At what thickness of a film with (001) faces does Al (fcc) get a mean nearest-neighbour distance of 2.796 Å, within 0.001 Å? Calculations with LDA in VASP answer that. As for the grid, it covers 6, 10, 14.1 and 18.1 Å and nothing in between, since no other settings could be run.

I began at 14.1 Å and got 2.813 Å. To see which way to go from a value that is too high, a second run at 10 Å is needed. It gives 2.816 Å. That step went the wrong way, so the next run is at 18.1 Å, on the other side. It gives 2.796 Å. That is within tolerance of the target, so the search stops here.